For HfBe2 (P6/mmm), the strain along [11-20] under uniaxial stress is sought at which the volume per atom equals 12.898 Å³ to within 0.009 Å³. The volume per atom is calculated with PBEsol using VASP 6.6.1. Only the settings 0, +0.75, +1.5 and +2.25 % were available for the calculations.

The initial run at 0 % returned 12.837 Å³. Since the value so far is too low and stretching a crystal usually gives it more volume, the search continued with +1.5 %. This run gave 12.957 Å³. According to a linear estimate based on the last two runs, the target lies at about +0.76 %. The nearest possible setting is +0.75 %, and it gave 12.897 Å³. This result falls within the accepted tolerance around the target of 12.898 Å³. No further setting was tested.